Candidates from films that contain vanadium for a required density of states near the Fermi level

Which of 12 films that contain vanadium has a density of states near the Fermi level of 0.405 states/eV per atom, within 0.020 states/eV per atom? The density of states near the Fermi level is calculated with PBE in VASP, one candidate at a time. From previous calculations, the mean nearest-neighbour distance of each candidate is as follows.

| candidate | crystal structure | film | mean nearest-neighbour distance (Å) |
|---|---|---|---|
| VPt2(001) | Immm | 4.2 Å | 2.7347 |
| TiTa2VSi4(100) | – | 7 Å, V at the surface | 2.5364 |
| V3CN2(10-10) | P-3m1 | 7.6 Å | 1.9132 |
| VAlBi(0001) | P3_112 | 7.2 Å | 2.7243 |
| VB2(11-20) | P6/mmm | 6.0 Å | 1.8950 |
| VCr2Te4(001) | C2/m | 12.3 Å | 2.6717 |
| HfVGe(001) | – | 7 Å, Ge at the surface | 2.6474 |
| NbVO4(100) | P-42_1m | 9.4 Å | 1.9056 |
| VMoN2(10-10) | P-3m1 | 9.7 Å | 2.0423 |
| VW2Si4Ge2(010) | Fmmm | 12.0 Å | 2.5745 |
| VN(11-20) | WC type | 6.9 Å | 1.9861 |
| VCo2NiSi2(100) | Pmn2_1 | 5.4 Å | 2.2789 |

In earlier results for films that contain vanadium, a higher density of states near the Fermi level was mostly found together with a larger mean nearest-neighbour distance. This steers the choice.

The first crystal calculated is VB2(11-20), giving 0.347 states/eV per atom.

The value is too low, so the next pick has a larger mean nearest-neighbour distance. V3CN2(10-10), with 1.9132 Å, gives 0.666 states/eV per atom.

Result above target. Next candidate NbVO4(100), whose mean nearest-neighbour distance of 1.9056 Å is smaller. It gives 0.405 states/eV per atom.

This is the crystal sought (target 0.405 states/eV per atom). Search stopped after three runs.